**On the share of Si replaced by Pb required for a given density in Si3Ge5Sn2 (C2)**

At which share of Si replaced by Pb does the density of Si3Ge5Sn2 (C2) reach 6.254 g/cm³, within 0.100 g/cm³? This was determined by PBEsol calculations in the unnamed plane-wave code. Results can be obtained at 0, 33.3, 66.7 and 100 %, but not at intermediate or further settings.

The first run, at 33.3 %, gives 5.569 g/cm³. A second run at 66.7 % is needed to find the direction, since the value so far is too low. It returns 6.194 g/cm³. The search ends at 66.7 %, where the value of 6.194 g/cm³ meets the target. In total, two runs were needed.